Searching crystals of three elements for a target maximum zone-centre phonon frequency without LO shift

Target: a maximum zone-centre phonon frequency without LO shift of 147.71 cm⁻¹, within 20.00 cm⁻¹, among 11 crystals of three elements. Candidates were calculated one by one with PBE+D3(BJ) in Quantum ESPRESSO.

Earlier calculations give the mean nearest-neighbour distance of each candidate:

```
candidate                   mean nearest-neighbour distance (Å)
GaSBr (Pmmn)                                               2.46
LiAlBr4 (Cmmm)                                             2.51
InBrO (Pmmn)                                               2.33
KAgBr2 (P-3m1)                                             2.99
Au2ICl (P4mm)                                              2.82
MgCdCl4 (P2/m)                                             2.54
RbGeBr3 (cubic perovskite)                                 2.96
RbHO (P2_1/m)                                              1.58
Zn2PCl (P3m1)                                              2.34
Na5PH2 (P4/mmm)                                            2.41
BeIBr (Ima2)                                               2.26
```

Earlier results for crystals of three elements suggest that the maximum zone-centre phonon frequency without LO shift is mostly lower where the mean nearest-neighbour distance is larger, and the search uses this as a guide.

Starting with RbHO, we obtain 3795.10 cm⁻¹.

Too high. A larger mean nearest-neighbour distance should help, so KAgBr2 (2.99 Å) comes next, giving 155.16 cm⁻¹.

So this is the one, and the search is complete after two runs.